The question addressed here is at which biaxial strain in the (001) plane the mean nearest-neighbour distance of TiO2 (C2/m) comes to 1.8683 Å, allowing a deviation of 0.0010 Å. Calculations with Buckingham, run in LAMMPS, are used to answer it. Calculations in this data set can be run only at -3, -2, -1 and 0 %, and no intermediate settings are available.

Starting at 0 %, the value obtained is 1.8849 Å. The value so far was too high, and since stretching a crystal usually moves its atoms apart, the search moved to -2 %, which gave 1.8678 Å. With this the search was complete, since the result is within the tolerance. If the runs are interpolated, exactly 1.8683 Å is expected at about -1.94 %.